**Tuning the band gap of CO2 (Cmce) by pressure**

Task: find the pressure at which CO2 (Cmce) has a band gap of 8.32 eV ± 0.05 eV, using TASK in VASP. The calculations use structures relaxed previously with HSE06+D3. You can run the calculation at 0, 2, 4 and 6 GPa, but at no other setting.

Starting point: 0 GPa, giving 9.15 eV. Since the first run, at an extreme setting, came out too high, the search can only move in one direction. 2 GPa is next and yields 8.66 eV. A straight line through the last two runs reaches the target near 3.4 GPa. The nearest available setting is 4 GPa, which gives 8.35 eV. That meets the target 8.32 eV within the tolerance. Search complete after three runs.